The question addressed here was at which share of Ga replaced by In the density of MgGa2O4 (spinel) would equal 5.64 g/cm³ to within 0.03 g/cm³. It was answered with PBE calculations in VASP 6.6.1. The grid of settings comprised 0, 25, 50, 75 and 100 % only.

At 25 %, the initial calculation yielded 5.20 g/cm³. A second run was needed to determine the direction, because the value was too low. At 0 % it gave 5.00 g/cm³. A straight line through the last two runs reached the target at about 80 %. The nearest available setting was 75 %, which gave 5.54 g/cm³. A linear estimate from the last two runs placed the target near 89 %, so the next run was made at 100 %, the closest available setting. It gave 5.70 g/cm³. Although the target of 5.64 g/cm³ fell between the results of the adjacent settings 75 % and 100 %, neither was within the tolerance. The nearest result was 5.70 g/cm³, obtained with 100 %. Interpolating linearly gave an estimate of about 91 % for the target.

Each calculation reported in this section appears in the table below, in the order in which it was run.

```
share replaced (%)	density (g/cm³)
25	5.20
0	5.00
75	5.54
100	5.70
```